The question is which of 9 crystals of space group Fm-3m that contain oxygen has a density of 6.036 g/cm³, within 0.060 g/cm³. The density is calculated for one candidate at a time with MACE-MPA-0 in MACE 0.3.16.

The table below gives the known mean atomic mass of every candidate.

```
candidate  mean atomic mass (u)
SrCa2IrO6                 45.60
La2TiFeO6                 47.75
ScZn2SbO6                 39.35
K2TaVO6                   40.61
Sr2HfGeO6                 52.24
Sr2AlBiO6                 50.72
YTaGe2O6                  51.11
KZr2BiO6                  52.65
La2ScBiO6                 62.77
```

Among crystals of space group Fm-3m that contain oxygen, a higher mean atomic mass has mostly been found together with a higher density in earlier results. The choice of the next candidate was guided by this. SrCa2IrO6 is calculated first, and its density comes out as 4.992 g/cm³. Since the value is too low, a higher mean atomic mass is looked for. KZr2BiO6 (52.65 u) is chosen and gives 6.003 g/cm³. The search is complete at this point. The crystal sought is this one, found after two runs.